For Al2CdSnO6 (P-3m1), I want the biaxial strain in the (0001) plane that puts the band gap at 1.35 eV, within 0.02 eV. The runs use PBE0 in VASP 6.6.1. I used structures that had been relaxed beforehand with r2SCAN+D3(BJ). The available settings are -1.5, -0.75, 0, +0.75 and +1.5 %, and I have no runs between them.

I start at +0.75 %, which gives 1.06 eV. Too low so far. Since a single run does not fix the direction, I run at +1.5 % as well and get 1.02 eV. Since the last step led away from the target, I switch to -0.75 % on the other side and obtain 1.22 eV. Drawing a straight line through the last two results, I expect the target at about -2.21 %. At -1.5 %, the nearest setting, I get 1.34 eV. It meets the target of 1.35 eV within the tolerance, so I made no further runs.

I collect the runs from this section in the following table, in chronological order.

\begin{tabular}{lr}
\hline
strain (\%) & band gap (eV) \\
\hline
0.75 & 1.06 \\
1.5 & 1.02 \\
-0.75 & 1.22 \\
-1.5 & 1.34 \\
\hline
\end{tabular}